The question was at which biaxial strain in the (111) plane the maximum atomic spin moment of MnCo (CsCl type) reaches 2.694 μB, within 0.007 μB. I answered it with PBEsol calculations in VASP. Keep in mind that the calculations can only be done at -3, -1.5, 0, +1.5 and +3 %.

The first run, at 0 %, gave 2.733 μB.

Too high, but with only one run I couldn't tell which way to move. A second run at -1.5 % gave 2.697 μB. Since that falls inside the tolerance, no further runs were needed. In total it took two runs.